# A target effective hole mass among crystals that contain nitrogen

Among 10 crystals that contain nitrogen, we look for one with an effective hole mass of 1.12 mₑ ± 0.03 mₑ. Candidates are calculated one by one with PW91 in VASP. Earlier calculations give the minimum direct gap of each candidate:

\begin{tabular}{lrr}
\hline
candidate & structure & minimum direct gap (eV) \\
\hline
AlIn2N3 & Cmc2\_1 & 0.9 \\
GaAlN2 & P-4m2 & 2.7 \\
ScAlN2 & P4/mmm & 0.7 \\
MgGeN2 & R-3m & 2.7 \\
InAlN2 & P-4m2 & 1.0 \\
AlN & zinc blende & 4.0 \\
AlGa2P2N & Imm2 & 0.4 \\
ScAlN2 & P-4m2 & 2.9 \\
Li2CN2 & I4/mmm & 3.8 \\
GaN & zinc blende & 1.6 \\
\hline
\end{tabular}

In earlier results on crystals that contain nitrogen, the effective hole mass was mostly larger for those with a larger minimum direct gap. This trend guides the choice.

The search starts with GaN, which yields 0.34 mₑ. This is too low, so the next candidate has a larger minimum direct gap: Li2CN2, at 3.8 eV. It gives 1.14 mₑ. With this result, the crystal fits the target of 1.12 mₑ, and no further candidates are needed. The search took two runs.